Searching among crystals that contain sulfur for a wanted minimum direct gap

The task is to pick, from 10 crystals that contain sulfur, the one whose minimum direct gap is 2.380 eV within 0.080 eV. We work through the candidates one by one, using PBE in VASP 6.6.1. Before these calculations, the crystal structures had been relaxed with a different method, PBEsol.

The table below gives the mean atomic mass of each candidate, which we know beforehand.

```
candidate          mean atomic mass (u)
Zr2HfTiS8 (Amm2)                     55
RbK3Na4S4 (P-43m)                    35
SiSeS (P1)                           46
SnSeS (Imma)                         77
Sc2GeS4 (I-4m2)                      42
Pb5TeSeS3 (R3m)                     134
Pb2SeS (C2/m)                       131
Sr6SiSN2 (P4/mmm)                    61
Zn2Cd2SeS3 (P3m1)                    66
ZnCd4SeS4 (Cm)                       72
```

For crystals that contain sulfur, earlier results suggest that a higher mean atomic mass usually goes with a smaller minimum direct gap. This helps us decide which candidate to try.

1. Starting with SnSeS, we get a minimum direct gap of 0.353 eV.
2. We are below the target, so we go to RbK3Na4S4, whose mean atomic mass of 35 u is lower. This gives 2.339 eV.

This crystal matches the target closely enough, and the search is complete.